**Finding the share of Si replaced by Sn that gives Si (diamond) a chosen Poisson's ratio**

The goal here is to find the share of Si replaced by Sn at which Si (diamond) has a Poisson's ratio of 0.2609, within 0.0020. We answer this with PBE, using VASP. You may choose only among 0, 12.5, 50, 75 and 100 %, since no other settings can be run.

We start at 0 %. This gives 0.2145. The first run used a setting at one end of the range, and its value came out too low. Only settings on one side remain, so the next run uses 12.5 %. It gives 0.2218. A linear estimate from the last two runs puts the target near 79 %. The nearest setting we can use is 75 %. It gives 0.2508. From the last two runs, a linear estimate gives about 97 %. The run at 100 %, the nearest setting available, yields 0.2612. This is within the tolerance, so the search ends after four runs.

Here is an overview of all the runs, given in the same order as they were made.

```
share replaced (%)  Poisson's ratio
0                            0.2145
12.5                         0.2218
75                           0.2508
100                          0.2612
```